Finding the biaxial strain in the (001) plane that gives ZnS (zinc blende) the wanted phonon-limited hole mobility at 300 K normal to the strained plane

We look for the biaxial strain in the (001) plane at which ZnS (zinc blende) has a phonon-limited hole mobility at 300 K normal to the strained plane of 62.74 cm²/(V s), within 1.00 cm²/(V s), and run PBEsol calculations in Quantum ESPRESSO 7.5 to find it. For the mobility, the bands were fitted to HSE06 in VASP, and the electron–phonon couplings come from a GGA in Quantum ESPRESSO. We can run the calculations only at -3, -2, -1 and 0 %.

Starting at 0 %, we obtain 47.62 cm²/(V s). We begin at the edge of the range and get a value that is too low. This leaves one direction open, so we continue with -1 % and obtain 52.78 cm²/(V s).

From the last two runs, a linear estimate gives about -2.9 %. The nearest setting we can use is -3 %, and it gives 67.12 cm²/(V s). The linear estimate from the last two runs points to about -2.4 %, so we run the nearest setting, -2 %, and get 63.17 cm²/(V s). With this result inside the tolerance, the search is complete.